This page tracks a search through 9 crystals of space group F-43m for a density of 2.2 g/cm³ within 0.2 g/cm³, with each candidate calculated separately in VASP 6.6.1 at the PBE level. Each candidate's mean atomic mass is known in advance, as shown in the following table.

| candidate | mean atomic mass (u) |
|---|---|
| BC5 | 11.81 |
| W5B | 155.00 |
| BiCl4F | 61.63 |
| Be2Se | 32.33 |
| CaZrF4 | 34.55 |
| PtSi4Ge | 63.34 |
| Mg5ZrN2 | 30.10 |
| Ge | 72.63 |
| Sb2Te4O | 109.99 |

To pick candidates, we rely on what earlier results for crystals of space group F-43m show: those with a higher mean atomic mass mostly also have a higher density.

A first calculation for PtSi4Ge gives a density of 6.6 g/cm³.

That is too high, so a crystal with a lower mean atomic mass is next: BC5, whose mean atomic mass is 11.81 u. It gives 2.3 g/cm³.

That matches the target of 2.2 g/cm³ closely enough, and this crystal is the one the search was after.